We sought the share of As replaced by P at which the lattice parameter c of Ga2SbAs (P3m1) reached 6.8360 Å to within 0.0060 Å, using r2SCAN calculations in VASP 6.6.1. The available runs covered 0, 33.3, 66.7 and 100 % and no other settings.

At 100 %, the first result was 6.7643 Å.

Because the first run, at an extreme setting, already gave a value that was too low, the search could only move in one direction. 33.3 % came next and gave 6.8371 Å. This met the target of 6.8360 Å within the tolerance after two runs in total.